For ZnBeS2 (P-4m2), the aim is a volume per atom of 17.05 Å³, within 0.01 Å³, and the strain along [001] under uniaxial stress needed for it is sought through calculations with PBE in GPAW. Runs could be performed at -3.6, -2.4, -1.2 and 0 % and at no other settings.

The first run, at 0 %, gives 17.23 Å³. The value so far was too high. Since stretching a crystal usually gives it more volume, the next run moved to -1.2 %, which gave 17.17 Å³.

By a linear estimate from the last two runs, the target lies at about -3.6 %. At -3.6 %, the nearest setting available, the value is 17.04 Å³. Since this is within the tolerance of the target value, the search was complete after three runs.

Below, each of the runs described in this section is listed in the order in which it was made.

\begin{tabular}{lr}
\hline
strain (\%) & volume per atom (Å³) \\
\hline
0 & 17.23 \\
-1.2 & 17.17 \\
-3.6 & 17.04 \\
\hline
\end{tabular}